At which strain along [010] under uniaxial stress does the volume per atom of MgSnO2 (P2_1/m) reach 16.913 Å³, within 0.010 Å³? We answer this with LAK calculations in VASP. We can only run the calculations at -1, -0.5, 0, +0.5 and +1 %.

Run one is at 0 %. It gives 16.840 Å³. The value so far is too low. Since stretching a crystal usually gives it more volume, we move to +1 %, which gives 16.979 Å³. A linear estimate based on the last two runs gives +0.53 %. Next is +0.5 %, the closest available setting, with a result of 16.918 Å³. The value lies within the tolerance of the target, so no further runs are needed.